This section finds the biaxial strain in its plane at which the electron affinity of ZrNCl (single layer) comes to 4.5 eV, within 0.1 eV, using calculations with PBEsol in VASP. Calculations are available only at -2.4, -1.2, 0, +1.2 and +2.4 %.

A first run at −2.4 % yields 4.3 eV. The search began at the end of the range of settings, where the result came out too low. This leaves settings on one side only. With 0 % the calculation gives 4.7 eV. On a straight line through the last two runs, the target falls at roughly −1.2 %. The next run is therefore at −1.2 %, which gives 4.5 eV. The target is reached within the tolerance, and the search finishes here.